The longitudinal speed of sound of 8 crystals of space group Cmmm is calculated one by one with SevenNet-l3i5 in SevenNet until one comes within 0.080 km/s of 5.880 km/s.

For each candidate, the mean nearest-neighbour distance is already known from earlier calculations and is given below.

```
candidate	mean nearest-neighbour distance (Å)
ZrTi2N	2.1370
SnSiO4	1.8486
Pb4TeSe3	3.1210
TiMo	2.7330
AlRe2B2	2.1419
LaLuMgGe2	2.8133
TiMo7	2.7226
Al2CuIr	2.5556
```

Since earlier results for crystals of space group Cmmm show that those with a larger mean nearest-neighbour distance mostly have a lower longitudinal speed of sound, the mean nearest-neighbour distance of each candidate offered a guide to where its longitudinal speed of sound would lie.

The first candidate is Pb4TeSe3, and its longitudinal speed of sound comes out as 2.995 km/s.

The result is too low. Turning to a smaller mean nearest-neighbour distance, the next candidate is AlRe2B2 (2.1419 Å), which gives 4.693 km/s.

This is below the target, and SnSiO4 is chosen next for its smaller mean nearest-neighbour distance of 1.8486 Å. It yields 8.115 km/s.

According to a straight line through the last two results, a mean nearest-neighbour distance of about 2.0402 Å should meet the target. The closest of the remaining crystals is ZrTi2N, with 2.1370 Å, which gives 5.643 km/s.

Taken together, the results so far and the rule that guided the search place the mean nearest-neighbour distance of the wanted crystal between 1.8486 Å and 2.1370 Å. None of the candidates still untried falls within that interval, so the search ends here after four runs. The closest result was that of ZrTi2N, at 5.643 km/s.